SiO2 (P3_121): choosing the biaxial strain in the (0001) plane to reach a target minimum direct gap

For SiO2 (P3_121), we search for the biaxial strain in the (0001) plane that brings the minimum direct gap to 6.73 eV within 0.01 eV. Each run is an r2SCAN calculation in VASP. Before these calculations, the structures were relaxed with a different method, PBEsol. For this question the available settings are -2.4, -1.2, 0, +1.2 and +2.4 %. Intermediate values cannot be run.

The first run, at +2.4 %, gives 6.63 eV. Because the first run already sat at the end of the range and came out too low, every remaining setting lies on one side of it. We therefore continued with +1.2 % and obtained 6.69 eV.

The last two points, joined by a straight line, suggest about +0.4 %. We take the nearest available setting, 0 %, which gives 6.75 eV. No setting reaches the target of 6.73 eV within the tolerance. The neighbouring settings 0 % and +1.2 % give results on either side of it, but neither is close enough. The closest is 0 %, with 6.75 eV. A straight line between the two results reaches the target at about +0.4 %.